We want the pressure that brings the lattice parameter c of Ga4Mo (Immm) to 7.46 Å, to within 0.01 Å. Calculations with PET-OMat-S in UPET are used to find it. The available settings are 0, 2, 4 and 8 GPa. Calculations at any other setting cannot be requested.

Our first setting is 0 GPa. The result is 7.50 Å.

So far the result is too high, and pressure usually shortens the lattice parameters. The search therefore moves to 4 GPa, on the side that corrects this, and obtains 7.46 Å. Since this is close enough to 7.46 Å, within the tolerance, no further runs are needed. The search took two runs in total.